**Searching crystals of space group R-3c for a target band gap**

The task is to find, among 9 crystals of space group R-3c, one with a band gap of 4.45 eV, to within 0.20 eV. Each candidate needs its own r2SCAN calculation in VASP 6.6.1.

The table below lists the mean atomic mass of every candidate, which is already known.

| candidate | mean atomic mass (u) |
|---|---|
| In2O3 | 55.53 |
| LaFeO3 | 48.55 |
| NiBiO3 | 63.13 |
| AlCl3 | 33.33 |
| ScGaO3 | 32.54 |
| CuAg2Sn3 | 105.90 |
| InBO3 | 34.73 |
| SrNbO3 | 45.70 |
| ScBO3 | 20.75 |

For crystals of space group R-3c, previous calculations show that mean atomic mass and band gap mostly move in opposite directions. A higher mean atomic mass thus points to a smaller band gap, and we choose accordingly.

You start with SrNbO3, which gives 0.00 eV. That is too low, so the next candidate has a lower mean atomic mass: ScBO3, with 20.75 u. It gives 4.81 eV. A linear estimate from the last two results points to a mean atomic mass near 22.62 u. The closest remaining candidate is ScGaO3 (32.54 u), which yields 3.80 eV. After three runs, the search stops. The results and the search rule put the mean atomic mass of the wanted crystal between 20.75 u and 32.54 u. No untried candidate falls in this window, so the search returns no crystal. Of all results, ScBO3 comes closest, with 4.81 eV.